G0W0@PBE calculations in VASP locate the pressure that gives Al3BN4 (P3m1) a minimum direct gap of 6.48 eV, within 0.01 eV. We relax all structures with LDA before these calculations. The setup permits calculations at 0, 2, 4 and 6 GPa and at no other settings.

The search begins at 0 GPa, which gives 6.20 eV.
Because the first run sits at an end of the range and falls short, the search continues on the one remaining side. Setting 4 GPa follows and yields 6.39 eV.
The straight line through the two latest runs hits the target at about 5.9 GPa. We take 6 GPa, the nearest setting, and obtain 6.48 eV.
That meets the target of 6.48 eV within the tolerance, and the search stops.